Here the goal is a density of 5.56 g/cm³ for Cd4TeSeS2 (R3m), to within 0.02 g/cm³, by adjusting the biaxial strain in the (0001) plane. I did the calculations with Stillinger-Weber in LAMMPS 22 Jul 2025. Runs are only possible at -2, -1, 0, +1 and +2 %, so I'll stick to those.

I started at +1 % and got 5.34 g/cm³. So far the value is too low. We know that stretching a crystal usually lowers its density, so the next setting I tried was 0 %. It gave 5.41 g/cm³. Linearly, the last two runs point to about -2.1 %. I used -2 %, the nearest available setting, which comes out at 5.57 g/cm³. Since this is within the tolerance, I ended the search here.